## Search of crystals that contain aluminium for a wanted effective electron mass

For 9 crystals that contain aluminium, the aim was to find one with an effective electron mass of 0.26 mₑ, within 0.01 mₑ. The effective electron mass was obtained one candidate at a time, with PBEsol+D3(BJ) in SIESTA. The crystal structures had been relaxed with r2SCAN before these calculations were made. Listed below is the band gap of each candidate, taken from earlier calculations.

```
candidate      structure  band gap (eV)
AlIn3N4               Pm            0.5
Al3B5N8               Cm            3.2
ZnAlInO4            Imma            2.2
Al2CuAsSe2         I-4m2            0.8
AlN          zinc blende            3.2
AlAgTeS               C2            1.2
Al3Ga3In2N8           Pm            1.2
Al3Ga5C6              Pm            0.6
AlAgTeS               P1            1.1
```

Among crystals that contain aluminium, earlier results indicate that the effective electron mass is mostly larger where the band gap is larger. This served as a guide in the search.

The search was started with Al3Ga5C6, which gave 0.24 mₑ.

Too low a result was obtained, and the next candidate, AlAgTeS (P1), was picked for its larger band gap of 1.1 eV. Its result is 0.18 mₑ.

The rule of thumb did not hold for AlAgTeS (P1): its result lies further from the target. So more than the band gap counts, and further candidates were calculated. To bring the result up, ZnAlInO4 was taken next, as its band gap of 2.2 eV is larger. It gave 0.25 mₑ.

The tolerance is met, so this is the crystal that was being looked for.